The question is which strain along [100] under uniaxial stress brings the uniaxial stress of Sn2SeS (P4/mmm) to 0.733 GPa, within 0.080 GPa. Calculations with WC in SIESTA answer it. Runs are possible only at -1.6, -0.8, +0.8 and +1.6 %.

At +0.8 %, the first result is 0.471 GPa. The value so far is too low. It is known that more stretching needs more tensile stress. This points to +1.6 %. The run there gave 0.740 GPa. The result lies within the tolerance. No further runs are needed. Between the runs, the value 0.733 GPa would fall at roughly +1.579 %.